Choice of a crystal among films with (100) faces by ionisation energy

Of 8 films with (100) faces, one is sought whose ionisation energy comes to 6.70 eV, within 0.10 eV. Each candidate is calculated in turn with PBEsol+D3(BJ) in SIESTA 5.4.2. Relaxation of the crystal structures was done first, with PBE.

The band gap of each candidate is known from earlier calculations and is listed below.

```json
[
  {"candidate": "GaInO3(100)", "crystal structure": "C2/m", "film": "6.5 Å", "band gap (eV)": 1.708},
  {"candidate": "SnSiO4(100)", "crystal structure": "P-42_1m", "film": "4.5 Å", "band gap (eV)": 2.430},
  {"candidate": "SiGeO4(100)", "crystal structure": "Cmmm", "film": "12.3 Å", "band gap (eV)": 2.266},
  {"candidate": "GeSnO4(100)", "crystal structure": "Pmn2_1", "film": "9.3 Å", "band gap (eV)": 0.164},
  {"candidate": "In2SeS2(100)", "crystal structure": "C2", "film": "9.9 Å", "band gap (eV)": 0.930},
  {"candidate": "Cd5Te2Se3(100)", "crystal structure": "Imm2", "film": "9.0 Å", "band gap (eV)": 1.473},
  {"candidate": "MgPbO2(100)", "crystal structure": "P4/nmm", "film": "8.0 Å", "band gap (eV)": 0.307},
  {"candidate": "Zn5TeSeS3(100)", "crystal structure": "Imm2", "film": "8.0 Å", "band gap (eV)": 1.648}
]
```

Among films with (100) faces, a larger band gap has mostly gone with a higher ionisation energy in earlier results, and the search uses this as a guide. The search starts with SnSiO4(100), which gives 7.88 eV. The result is too high. A crystal with a smaller band gap follows, Zn5TeSeS3(100) at 1.648 eV, and gives 5.13 eV. By a linear estimate, the target lies at a band gap of about 2.094 eV. The next candidate is SiGeO4(100), nearest at 2.266 eV, with a result of 8.03 eV. The value is too high. With a smaller band gap of 1.708 eV, GaInO3(100) is next and gives 6.74 eV. This crystal meets the target of 6.70 eV within the tolerance and is the one that was looked for.